# Which of the crystals that contain hafnium has the wanted effective electron mass

The task is to find, among 12 crystals that contain hafnium, one whose effective electron mass is 0.328 mₑ to within 0.060 mₑ. Each candidate is calculated separately with LDA+U in SIESTA 5.4.2. These calculations use structures that had already been relaxed with r2SCAN.

Earlier calculations give the band gap of each candidate, as listed in the table below.

```
candidate	structure	band gap (eV)
HfSi2GeO8	P-1	2.56
Sr3HfTiO7	I4mm	2.12
HfGe3O8	C2/m	1.79
HfPbO3	cubic perovskite	2.36
ZrHfO4	Pc	3.75
Sr2HfTiO6	Amm2	2.82
HfTiO4	Pc	3.10
Sr2HfTiO6	Pmm2	2.60
Sr2HfTiO6	I4/m	2.89
Sr2HfTiO6	P4mm	2.80
HfSnO4	Pnc2	2.84
BaSrHfTiO6	Pmm2	2.72
```

For crystals that contain hafnium, earlier results show that band gap and effective electron mass mostly rise together: a larger band gap usually means a larger effective electron mass. The choice follows from this.

For the first candidate, HfTiO4, the calculation gives 1.724 mₑ. To bring the value down, we pick a crystal whose band gap is smaller: Sr3HfTiO7, at 2.12 eV. The result is 0.705 mₑ. The value exceeds the target, which points to a crystal with a smaller band gap. HfGe3O8 has 1.79 eV, and its calculation gives 0.289 mₑ. No further crystals need to be checked, since this one is within the tolerance of the target.